Selecting from crystals that contain gallium by band gap

In this example we search 8 crystals that contain gallium for a band gap of 0.711 eV, allowing 0.050 eV, and we calculate the band gap of one candidate at a time with r2SCAN+D4 in the unnamed code.

Before starting, we list the volume per atom of each candidate, which is known from earlier calculations.

| candidate | structure | volume per atom (Å³) |
|---|---|---|
| GaAlP2 | I-42d | 20.207 |
| GaIn3As4 | P-43m | 26.677 |
| Ga5AsP3N | Imm2 | 18.413 |
| Al2Ga2SiO8 | C2/m | 10.002 |
| Al4GaAsP4 | R3m | 20.743 |
| Ga2AsP | P2_1/m | 21.418 |
| GaCuSiO4 | Cc | 11.126 |
| AlGa3As2P2 | R3m | 21.282 |

Our choice is guided by earlier results for crystals that contain gallium, in which a larger volume per atom mostly went along with a smaller band gap.

Beginning with GaAlP2, we find a band gap of 1.894 eV. As the last result is too high, we pick GaIn3As4, whose volume per atom of 26.677 Å³ is larger, and find 0.274 eV. Since the value is too low, the search turns to a smaller volume per atom, choosing Ga2AsP (21.418 Å³). It gives 0.687 eV. Since this is within the tolerance of the target, this crystal is the one we were looking for.